The target is a formation energy of -0.68 eV/atom, within 0.10 eV/atom, and the candidates are 12 crystals that contain zirconium. Calculations with PBE in GPAW are run for one candidate after another. The following table gives the mean atomic mass of every candidate, which is known in advance.

| candidate | mean atomic mass (u) |
|---|---|
| ZrSi2Ge2C (P3m1) | 50.8 |
| ZrTiO4 (Pmn2_1) | 33.8 |
| Sr2ZrTiO6 (P4mm) | 41.0 |
| ZrNbC2 (R-3m) | 52.0 |
| ZrAg5 (F-43m) | 105.1 |
| ZrTiSn2O6 (Amm2) | 47.3 |
| ZrMoO4F2 (Pmmm) | 36.1 |
| ZrTiCoSi2 (I-4m2) | 50.8 |
| SrZr2PbO6 (Pmm2) | 57.3 |
| Zr3WSi4 (Pm) | 71.2 |
| ZrHfB2 (P4/mmm) | 72.8 |
| ZrFe2PbO6 (R3) | 50.6 |

Among crystals that contain zirconium, a higher mean atomic mass has mostly gone with a higher formation energy in earlier results. This trend guides the choice of candidates.

1. Starting with Sr2ZrTiO6, the calculated formation energy is -3.19 eV/atom.
2. The result is below the target. The search therefore moves to a crystal with a higher mean atomic mass, ZrHfB2 (72.8 u), which gives -0.40 eV/atom.
3. From the last two points, a straight line predicts a mean atomic mass of roughly 69.6 u. The nearest remaining crystal is Zr3WSi4, with 71.2 u. It yields -0.66 eV/atom.

That meets the target of -0.68 eV/atom within the tolerance, and the search stops after three runs.